Among 12 films with (110) faces, one is sought whose ionisation energy is 4.1 eV, within 0.1 eV. Each candidate is calculated in turn, using RPBE in GPAW. These calculations start from structures relaxed with PBE.

The following table collects known values. It lists the band gap of each candidate, as found in earlier calculations.

```
candidate,crystal structure,film,band gap (eV)
BeS(110),zinc blende,15.5 Å,4.4
SiGeO4(110),C222_1,15.2 Å,4.2
NaAgO(110),half-Heusler,8.1 Å,0.2
SiSn(110),zinc blende,"6.4 Å, H-capped",1.6
SnPbTe2(110),P4/mmm,16.2 Å,0.4
SiC(110),zinc blende,"6.2 Å, H-capped",2.6
HgSe(110),zinc blende,11.1 Å,0.4
Mg5Zn2O7(110),–,"10 Å, Zn at the surface",1.2
ZrTiO4(110),Pmc2_1,10.8 Å,3.0
AlCuTe2(110),I-42d,10.8 Å,1.0
CsKF2(110),P4/mmm,11.7 Å,4.3
MgO(110),–,"10 Å, Mg at the surface",2.1
```

Earlier work on films with (110) faces gives a rule. A larger band gap mostly means a higher ionisation energy. The search follows this rule. The search starts with BeS(110). It gives 6.4 eV. Since this is too high, SiSn(110) is chosen next. Its band gap, 1.6 eV, is smaller. It gives 4.6 eV. On a straight line through the last two points, the target lies at a band gap of about 0.8 eV. AlCuTe2(110), with 1.0 eV, is nearest among those left. Its result is 5.0 eV. The result for AlCuTe2(110) moved away from the target. This goes against the rule of thumb. So the band gap is not all that counts. The search goes on. Since the value is too high, we try NaAgO(110), which has a smaller band gap (0.2 eV). It gives 3.3 eV. This is too low. So the next candidate should have a larger band gap. It is SnPbTe2(110), with a band gap of 0.4 eV. It gives 4.1 eV. This crystal is the one sought. The search took five runs.